Which of these 11 crystals that contain phosphorus has a density of 4.92 g/cm³, give or take 0.09 g/cm³? We go through them one by one, computing the density with GFN1-xTB in tblite. Here is the mean atomic mass for each candidate, known before we start:

| candidate | structure | mean atomic mass (u) |
|---|---|---|
| AlIn4P5 | Imm2 | 64.11 |
| AlGa3SbP3 | P3m1 | 56.35 |
| Ga2InAs2P | I-4m2 | 72.51 |
| AlGa2In2P5 | C2 | 55.09 |
| Al12SbAsP10 | Amm2 | 34.59 |
| In3As2P | Cmc2_1 | 87.55 |
| AlB3AsP3 | P3m1 | 28.41 |
| Ga4SbAs2P3 | Cm | 64.34 |
| Al5B2P7 | Imm2 | 26.67 |
| Al2GaP3 | I-4m2 | 36.10 |
| In3AsP2 | Pmm2 | 80.22 |

Earlier results for crystals that contain phosphorus show that a higher mean atomic mass mostly goes with a higher density, and we use that to pick the next candidate. Beginning with AlGa2In2P5, we get a density of 3.90 g/cm³. The value is too low. The next choice is therefore In3AsP2, which has a higher mean atomic mass of 80.22 u, and its result is 4.93 g/cm³. That settles it: this crystal is the one we were looking for.